In this exercise we ask at which pressure the elastic constant C33 of AuSn (NiAs type) reaches 174.3 GPa, within 0.8 GPa. We answer it with PBEsol calculations in VASP. For this exercise, a calculation can be done at 0, 0.5, 1, 1.5 and 2 GPa, but not in between or beyond these values.

Our first try is at 0 GPa, and it comes out at 168.7 GPa.

We began at one end of the range and got a value below the target. The search can only continue in one direction now. Trying 0.5 GPa gives 172.6 GPa.

Still short of the target after a step in the right direction. We try 1 GPa, further on, and get 176.8 GPa.

No setting meets the target. The neighbouring settings 0.5 GPa and 1 GPa give results on either side of 174.3 GPa, yet both miss the tolerance. Of the two, 0.5 GPa comes closest with 172.6 GPa. Drawing a straight line between them, we would expect the target at about 0.70 GPa.